This entry records a search over biaxial strain in the (0001) plane for InSb (wurtzite). The target is a volume per atom of 35.98 Å³, within 0.10 Å³, and each run is an AM05 calculation in SIESTA. The available runs cover -2, -1, 0, +1 and +2 % and nothing in between.

The first run, at 0 %, gives 35.42 Å³. With the value too low, I used what is known from physics: stretching a crystal usually gives it more volume. That pointed me to +1 %, and the run gave 35.94 Å³. That is close enough, so no further runs were needed.